Locating the pressure at which In (I4/mmm) attains a prescribed Fermi velocity

Calculations with r2SCAN in VASP are used to determine the pressure at which In (I4/mmm) attains a Fermi velocity of 15.740 ×10⁵ m/s, to within 0.020 ×10⁵ m/s. It should be kept in mind that the available settings are restricted to 0, 1, 2 and 4 GPa, and no calculation can be performed between or beyond them.

The first run, at 4 GPa, gives 16.189 ×10⁵ m/s. The search began at an end of the available settings, where the result proved too high. With every remaining option on the opposite side, the natural next step was 2 GPa, and it produced 15.982 ×10⁵ m/s. On a linear estimate based on the last two runs the target lies at roughly -0.3 GPa. Of the settings available, 0 GPa comes closest, and there the result is 15.753 ×10⁵ m/s. That is close enough to 15.740 ×10⁵ m/s, so no further run is needed.

All of these calculations are gathered in the table that follows, in the order in which they were performed.

| pressure (GPa) | mean Fermi velocity (×10⁵ m/s) |
|---|---|
| 4 | 16.189 |
| 2 | 15.982 |
| 0 | 15.753 |